# Reaching a set density in Nb2W2Se7S (P3m1) by changing the pressure

Target: a density of 8.458 g/cm³ for Nb2W2Se7S (P3m1), with a tolerance of 0.040 g/cm³. We vary the pressure and calculate each case with LDA in VASP. The available runs are at 0, 2, 4 and 8 GPa only.

The first calculation is at 2 GPa, and it gives 8.216 g/cm³.
The current value is too low, and pressure raises the density. So the next run uses 4 GPa. The result is 8.447 g/cm³.
That is within the tolerance, so the search stops here.